## Picking a crystal by its net spin moment per atom among crystals of space group P3m1

Out of 10 crystals of space group P3m1, we want the one with a net spin moment per atom of 0.4 μB, give or take 0.1 μB. Each candidate gets its own LAK run in VASP 6.6.1. The structures weren't relaxed with the same method. That was done beforehand with PBE. Here is what earlier calculations give for the density of states near the Fermi level of each candidate.

```
candidate  DOS within 0.2 eV of the Fermi level (states/eV per atom)
TiW3CN3                                                        0.338
AlCo2Cu                                                        0.515
NiPt                                                           0.638
HfTiCrN3                                                       0.323
YTiO3                                                          0.318
NiPd                                                           0.875
Co3Rh2Ru                                                       0.930
Fe2NiCu                                                        0.636
Co3Ir2Ru                                                       0.880
VPbSbN                                                         0.378
```

Here is a useful trend. Among crystals of space group P3m1, when the density of states near the Fermi level is higher, the net spin moment per atom is mostly larger too. Earlier results show this. We follow it. The first run is NiPd, and it gives 0.6 μB. Too high. So next we want a lower density of states near the Fermi level. That's NiPt, at 0.638 states/eV per atom. It gives 0.6 μB. The value is too high, so we move to a lower density of states near the Fermi level. We take AlCo2Cu (0.515 states/eV per atom) and get 0.9 μB. That's the wrong way for AlCo2Cu, even though the rule of thumb said otherwise. So the density of states near the Fermi level isn't everything. The search goes on. Since the value is too high, the next candidate has a lower density of states near the Fermi level: YTiO3, with 0.318 states/eV per atom. Result: 0.2 μB. Put a straight line through the last two results. It puts the target at a density of states near the Fermi level of about 0.374 states/eV per atom. Of those left, VPbSbN comes closest, at 0.378 states/eV per atom. It gives 0.3 μB. This crystal fits. The search ends here.